Matching a target band gap within crystals that contain indium

Which of 11 crystals that contain indium has a band gap of 2.352 eV, within 0.090 eV? Runs with revPBE in Quantum ESPRESSO test one candidate at a time. The crystal structures were relaxed beforehand with PBE, a different method.

Each candidate's mean atomic mass is already available:

```
candidate   structure  mean atomic mass (u)
InGaZnO4          R3m                 44.85
GaIn2N3            Cc                 56.90
InAlN2         Pmn2_1                 42.45
AlGaIn2Sb4         Pm                101.67
AlInO3             Cc                 37.96
ScInN2           R-3m                 46.95
InAg2BiSb2        R3m                130.51
Al4GaInN6          Cm                 31.38
InAu2BiSb2        R3m                160.21
GaIn3SbAs3        R3m                 95.09
Al3GaIn2N6       P3m1                 38.70
```

Earlier data on crystals that contain indium: mean atomic mass and band gap mostly move in opposite directions. So a higher mean atomic mass points to a smaller band gap. This guides the selection.

InGaZnO4 is calculated first. The band gap is 1.242 eV. Too low. So the next candidate has a lower mean atomic mass. This is Al4GaInN6, at 31.38 u. Result: 2.355 eV. It matches 2.352 eV within the tolerance. The search ends with this crystal.